This search looks for the strain along [110] under uniaxial stress that brings the transverse strain of BaSnO3 (cubic perovskite) to 0.155 % within 0.030 %. All runs use PET-OMat-S in UPET. The available settings were limited to -1.5, -0.75, +0.75 and +1.5 %.

Starting at +1.5 %, the calculation gives -0.334 %. So far the result is too low, and because a crystal that is stretched in one direction usually shrinks across it, the search moves to -0.75 %. There the calculation gives 0.175 %. This is within the tolerance, and the search ends after two runs. For exactly 0.155 %, interpolation between the runs gives about -0.662 %.